Goal: find among 12 crystals that contain magnesium one with a minimum direct gap of 5.388 eV within 0.100 eV. Candidates are calculated one after another using PBEsol+U in SIESTA 5.4.2. Each candidate's mean atomic mass is known in advance:

```
candidate   structure  mean atomic mass (u)
MgO         rock salt                 20.15
MgMoO4           Cmcm                 30.71
MgTiO3            R3m                 24.03
MgSnO3           P4mm                 38.20
MgTiO3           P4mm                 24.03
MgSeO4           Cmcm                 27.88
MgCrO4           Cmcm                 23.38
MgSO4            Cmcm                 20.06
BaMgZrTiO6      F-43m                 39.67
MgHfO3           P4mm                 50.16
MgZrO3           P4mm                 32.71
MgWO4            Cmcm                 45.36
```

Known trend for crystals that contain magnesium: as mean atomic mass rises, minimum direct gap mostly falls. The choice of candidates follows this.

Starting candidate: MgMoO4, with 3.834 eV. That is too low. Next comes a crystal with a lower mean atomic mass: MgSO4, at 20.06 u. It gives 5.394 eV. The target was 5.388 eV. This crystal meets it. No further candidates are needed.